For HfTiN2 (C2/m), we look for the biaxial strain in the (001) plane at which the density comes to 9.71 g/cm³ within 0.02 g/cm³. All runs use r2SCAN and are done in VASP. Runs can be done at 0, +0.8, +1.6 and +2.4 %, but not at any setting in between or beyond.

At +0.8 %, the first result is 9.81 g/cm³.

So far the value is too high. Since stretching a crystal usually lowers its density, the next setting to try is +1.6 %, which gives 9.71 g/cm³. With 9.71 g/cm³ at +1.6 %, the target of 9.71 g/cm³ is met after two runs.